This section describes a search over 10 crystals that contain platinum. The target is a Fermi velocity of 3.532 ×10⁵ m/s, with a tolerance of 0.200 ×10⁵ m/s, and each Fermi velocity is computed with r2SCAN+SOC in the unnamed code, one candidate at a time. All structures used here were first relaxed with r2SCAN.

For every candidate we already know the mean atomic mass, as listed below.

```
candidate,structure,mean atomic mass (u)
PtRu3,Imm2,124.57
InPt3,Cu3Au type,175.01
TaPt2Mo,Pmm2,166.77
ScInPdPt,F-43m,115.32
Sc2PtIr,P4/mmm,119.30
TiPt3,Cu3Au type,158.28
Pt2WMo,Pmm2,167.49
Al2Pt,antifluorite,83.01
Cu2Pt,I4/mmm,107.39
AlPt2Mo,Pmm2,128.27
```

In crystals that contain platinum, as earlier results show, the Fermi velocity mostly decreases as the mean atomic mass becomes higher. This served as our guide in the search.

The first candidate is Sc2PtIr, and its Fermi velocity comes out as 6.221 ×10⁵ m/s. To bring the value down, we take TiPt3, which has a higher mean atomic mass (158.28 u). This gives 2.671 ×10⁵ m/s. To bring the value up, we take AlPt2Mo, which has a lower mean atomic mass (128.27 u). This gives 3.517 ×10⁵ m/s. Since this crystal meets the target, we stop here.